Adjusting share of Ge replaced by Si to reach a target volume per atom for MnPdGe (P-62m)

To identify the share of Ge replaced by Si giving a volume per atom of 13.182 Å³ (tolerance 0.030 Å³) for MnPdGe (P-62m), we performed LDA calculations in GPAW at several settings. Runs are available at 0, 33.3, 66.7 and 100 % and at no other settings.

The first run, at 0 %, gives 13.735 Å³. Since the first run was made at an extreme setting and the value obtained was too high, the remaining settings all lie on one side. Of these, 66.7 % is the next, and it gives 13.419 Å³. The last step went in the right direction but not far enough, so the next run was made further on, at 100 %. It gives 13.166 Å³. As this falls within the tolerance, the search stops, having taken three runs in total. Exactly 13.182 Å³ would be expected near 97.9 %, as estimated by interpolation between the runs.

For completeness, the calculations are collected in the following table in chronological order.

| share replaced (%) | volume per atom (Å³) |
|---|---|
| 0 | 13.735 |
| 66.7 | 13.419 |
| 100 | 13.166 |